### Pressure as a handle on the volume per atom of SrCaZr2O6 (P4/mmm)

For SrCaZr2O6 (P4/mmm), the task is to tune the pressure until the volume per atom is 12.65 Å³ to within 0.07 Å³. The calculations were done with PBEsol in VASP 6.6.1. Runs are limited to 0, 5, 10, 15 and 20 GPa, and no other settings are available.

Starting at 0 GPa, the result is 13.96 Å³.
The current value is too high, and pressure lowers the volume per atom. That makes 10 GPa the sensible next step. It gave 13.22 Å³.
Going by a straight line through the previous two points, the target should be near 17.7 GPa. At 20 GPa, the nearest setting on offer, the result is 12.65 Å³.
That sits within the tolerance of the target, so no further runs are needed. Total: three runs.